### Reaching a target volume per atom in MgSnO3 (R3m) by adjusting the biaxial strain in the (0001) plane

The target is a volume per atom of 13.618 Å³ for MgSnO3 (R3m), with a tolerance of 0.030 Å³. Runs with optB88-vdW in CP2K are made at different values of the biaxial strain in the (0001) plane until it is met. Runs can be carried out at -2, -1, 0, +1 and +2 %, and at no other setting.

Starting at 0 %, the calculation returns 13.894 Å³. Because stretching a crystal usually gives it more volume, the search can respond to a value that is too high in a definite way. It continues with -2 %. That run gives 13.600 Å³. With this value the target is reached within the tolerance. The search is complete.